# Adjustment of the maximum zone-centre phonon frequency without LO shift of MgCu2SiS4 (I-42m) through the biaxial strain in the (001) plane

Calculations with r2SCAN+D3(BJ), performed in the unnamed plane-wave code, are used to find the biaxial strain in the (001) plane that brings the maximum zone-centre phonon frequency without LO shift of MgCu2SiS4 (I-42m) to 507.99 cm⁻¹ within 0.70 cm⁻¹. Only the settings 0, +0.75, +1.5 and +2.25 % could be sampled in the runs.

A first run at 0 % gives 512.35 cm⁻¹. A value that was too high was obtained at the extreme setting used first, so that only one side of the range was left to be searched. The calculation with +1.5 % gave 502.77 cm⁻¹. A straight line through the last two results reaches the target at about +0.68 %. The nearest available setting, +0.75 %, gives 507.58 cm⁻¹. The result therefore agrees with the target of 507.99 cm⁻¹ within the tolerance, so no further runs were made. In total, three runs were required.

A complete list of the runs, arranged in the sequence in which they were carried out, is given in the table below.

```
strain (%)  max. phonon at Γ, no LO shift (cm⁻¹)
0                                         512.35
1.5                                       502.77
0.75                                      507.58
```